Search over the pressure for a target elastic constant C11 of Os (hcp)

The question addressed here was at which pressure the elastic constant C11 of Os (hcp) would equal 850.3 GPa to within 2.0 GPa. It was answered with PBEsol calculations in VASP 6.6.1. The grid of settings comprised 0, 1.5, 3 and 6 GPa only.

A first calculation was made at 0 GPa and gave 803.2 GPa.

The starting run was made at the end of the available range, and its value was too low. Only settings on one side were left, and 1.5 GPa was tried next. It gave 814.8 GPa.

A linear estimate from the last two runs placed the target near 6.1 GPa, so the next run was made at 6 GPa, the closest available setting. It gave 849.3 GPa.

The result met the target of 850.3 GPa within the tolerance, so no further runs were made.